## Which strain along [1-100] under uniaxial stress gives CdTe (wurtzite) the wanted uniaxial stress

At which strain along [1-100] under uniaxial stress does the uniaxial stress of CdTe (wurtzite) reach 0.180 GPa, within 0.040 GPa? This is answered with PBEsol calculations in GPAW. The accessible settings are limited to -1, -0.5, +0.5 and +1 %, and no intermediate values can be run.

At -1 %, the first run gives -0.391 GPa. At this stage the value is too low. Given that more stretching needs more tensile stress, -0.5 % is the setting to try next, and it gives -0.196 GPa. From a linear estimate through the last two runs, the target lies near +0.46 %. The run at +0.5 %, the closest available, gives 0.203 GPa. The search is complete, since this value is within the tolerance.